Here we search among 9 crystals that contain tungsten for a crystal with a mean nearest-neighbour distance of 1.94 Å, give or take 0.03 Å. Each candidate is calculated separately with PET-OMat-S in UPET.

To guide the search, we use the mean atomic mass, which is already known for every candidate and is listed in the following table.

```
candidate  structure  mean atomic mass (u)
ZrHfWMo3         R3m                 123.6
Co2WMoO8          P2                  43.8
WMoSi4        P4/mmm                  65.4
NbWMo2          Imm2                 117.2
Hf2WSiO8        Imm2                  58.1
NiW             Pmm2                 121.3
VCr2WN2         P4mm                  61.1
Na2WO4        spinel                  42.0
MgWN2       P6_3/mmc                  59.0
```

Earlier results for crystals that contain tungsten show that those with a higher mean atomic mass mostly have a larger mean nearest-neighbour distance as well, and we can use this to guide our choice.

To get started, we calculate VCr2WN2 and obtain 2.02 Å. The result is too high. Following our rule, we turn to Hf2WSiO8, which has a lower mean atomic mass of 58.1 u, and obtain 1.92 Å. That is close enough to 1.94 Å, which makes this crystal the one we wanted. We needed two runs to find it.